### Screening crystals that contain carbon by mean nearest-neighbour distance

Question: which of these 13 crystals that contain carbon reaches a mean nearest-neighbour distance of 2.09 Å, within 0.02 Å? We answer it with PBEsol in VASP, one candidate per run.

For every candidate, the mean atomic mass is known in advance. Here it is.

| candidate | mean atomic mass (u) |
|---|---|
| NbMoC2 (P4/mmm) | 53.22 |
| SnC3 (Imm2) | 38.69 |
| Hf4VC5 (I4/mmm) | 82.50 |
| Nb2WCN2 (Pm) | 68.28 |
| Li6CS (P-6m2) | 10.71 |
| Si3Pb2C5 (R3m) | 55.87 |
| ScZnAlC2 (P-4m2) | 32.27 |
| Si8GeSnC10 (Pm) | 26.81 |
| CdRe6GeC2 (P4/mmm) | 132.63 |
| SrHg2CO (P3m1) | 103.36 |
| ZrHfC2 (P4/nmm) | 73.43 |
| Ti4C3 (R3m) | 32.50 |
| Ti6TaWC8 (P2/m) | 46.75 |

For crystals that contain carbon, earlier results show that a higher mean atomic mass mostly goes with a larger mean nearest-neighbour distance. We use this to pick the next candidate.

The search begins with Si8GeSnC10, which gives 1.90 Å.

This is too low. So we pick a crystal with a higher mean atomic mass: Si3Pb2C5, with 55.87 u. It gives 1.97 Å.

A straight line through the last two results puts the target at a mean atomic mass of about 105.69 u. Of the crystals left, SrHg2CO comes nearest, with 103.36 u. It gives 2.33 Å.

The linear estimate for the mean atomic mass is about 71.70 u. No crystal left matches it exactly. ZrHfC2 comes closest with 73.43 u and gives 2.30 Å.

Too high. We move to a lower mean atomic mass and choose Nb2WCN2, whose mean atomic mass is 68.28 u. The result is 2.07 Å.

So this crystal is the one we wanted. We stop.